Sought: the share of Ge replaced by Si at which GeO2 (rutile) has a mean nearest-neighbour distance of 1.855 Å, within 0.004 Å. Calculated with rigid-ion Morse in LAMMPS 22 Jul 2025. Runs are possible only at the following settings: 0, 25, 50, 75 and 100 %.

At 100 % the result is 1.812 Å. Because the first run, at the end of the range, already came out too low, the search moves to the remaining side and continues with 50 %: 1.831 Å. Not far enough yet. A run further on, at 25 %, yields 1.857 Å. This is within the tolerance. The search is complete after three runs. An interpolation between runs gives about 26.9 % for exactly 1.855 Å.